The question was at which biaxial strain in its plane the minimum optical phonon frequency of WS2 (single layer) reached 295.2 cm⁻¹, within 0.4 cm⁻¹. We answered it with PBEsol calculations in VASP 6.6.1. The answer had to come from runs at 0, +0.75, +1.5 and +3 %. Those were the only settings allowed.

A first run at +3 % came out at 286.4 cm⁻¹.

The first run sat at the edge of the available settings, and its value came out too low. That left one side to search. +0.75 % came next and gave 293.6 cm⁻¹.

From the last two runs, a straight line gave about +0.25 %. We took 0 %, the closest available. It gave 295.3 cm⁻¹.

That met the tolerance. The search was over after three runs.